Question: which of 10 sheets that contain bromine has an in-plane Young's modulus of 38 N/m, within 2 N/m? The in-plane Young's modulus is calculated one candidate at a time with r2SCAN in the unnamed code. From earlier calculations, the mean nearest-neighbour distance of each candidate is known:

| candidate | mean nearest-neighbour distance (Å) |
|---|---|
| NiBr2 | 2.55 |
| MnBr2 | 2.69 |
| Ge2BrN | 2.15 |
| CoBr2 | 2.59 |
| CdPb2Br6 | 2.86 |
| PbBr2 | 3.06 |
| Sn2BrN | 2.37 |
| CdBr2 | 2.79 |
| Pb2BrN | 2.45 |
| Cd2PbBr6 | 2.83 |

Earlier results for sheets that contain bromine show that those with a larger mean nearest-neighbour distance mostly have a lower in-plane Young's modulus. This guides the choice of the next candidate. Starting with Pb2BrN: 42 N/m. Too high. NiBr2, whose mean nearest-neighbour distance is 2.55 Å, is larger in mean nearest-neighbour distance and gives 50 N/m. The result for NiBr2 moved away from the target, against the rule of thumb. Mean nearest-neighbour distance is not all that counts. The search continues. To bring the value down, MnBr2 is chosen for its larger mean nearest-neighbour distance (2.69 Å). Result: 32 N/m. A straight line through the last two results puts the target at a mean nearest-neighbour distance of about 2.64 Å. Nearest remaining: CoBr2 (2.59 Å), which gives 37 N/m. This crystal matches the target within the tolerance, which ends the search after four runs.